## Solution: a crystal among films that contain magnesium with a set ionisation energy

Which of 8 films that contain magnesium has an ionisation energy of 5.862 eV, within 0.040 eV? The ionisation energy is calculated with PBEsol+D3(BJ) in SIESTA, one candidate at a time. The crystal structures were relaxed beforehand with PBE.

For each candidate the band gap is already known from earlier calculations:

| candidate | crystal structure | film | band gap (eV) |
|---|---|---|---|
| MgSnAs2(110) | I-42d | 4.3 Å | 1.240 |
| MgPbO2(100) | P4/nmm | 9.6 Å | 1.487 |
| MgZn3Se2S2(11-20) | P3m1 | 6.0 Å | 2.647 |
| MgZn2CdO4(11-20) | P3m1 | 8.4 Å | 1.350 |
| Mg2SeS(11-20) | R3m | 6.2 Å | 2.767 |
| MgZn3O4(11-20) | P3m1 | 8.2 Å | 1.792 |
| Mg2ZnO3(010) | Immm | 8.5 Å | 2.554 |
| MgBe3O4(010) | Cm | 7.1 Å | 4.272 |

The choice is guided by earlier results for films that contain magnesium, in which a larger band gap mostly comes with a higher ionisation energy.

First, MgZn3Se2S2(11-20) is calculated. The result is 6.037 eV. Since the value is too high, we choose MgZn3O4(11-20), whose band gap is smaller, at 1.792 eV. Its result is 5.854 eV. The search is therefore complete after two runs, and this crystal is the answer.